Using r2SCAN+SOC in VASP 6.6.1, we calculate the maximum atomic spin moment of 9 crystals of space group F-43m one at a time until one lies within 0.04 μB of 3.03 μB. The crystal structures were relaxed with r2SCAN before these calculations. Earlier calculations give the density of states near the Fermi level for every candidate. These values are collected in the following table.

```
candidate	DOS within 0.2 eV of the Fermi level (states/eV per atom)
Fe2CoSi	0.521
Fe2PtSi	0.373
MnCoPtGe	0.205
MnCoRhGe	0.266
MnCoAuGe	0.376
Fe2PtSn	0.419
Fe2CoGe	0.662
LiYbRhSb	0.595
MnCoIrGe	0.251
```

For crystals of space group F-43m, earlier results link a higher density of states near the Fermi level to a smaller maximum atomic spin moment in most cases. The choice of candidates follows this rule. The search begins with MnCoIrGe, which gives 3.52 μB. The result exceeds the target. We pick a crystal with a higher density of states near the Fermi level, MnCoRhGe at 0.266 states/eV per atom, and obtain 3.59 μB. The result for MnCoRhGe moved away from the target, against the rule of thumb. The density of states near the Fermi level is therefore not all that counts, and the search goes on. We need a lower value and therefore a higher density of states near the Fermi level. The next candidate, Fe2PtSi (0.373 states/eV per atom), yields 3.03 μB. The search ends with this crystal, which meets the target after three runs.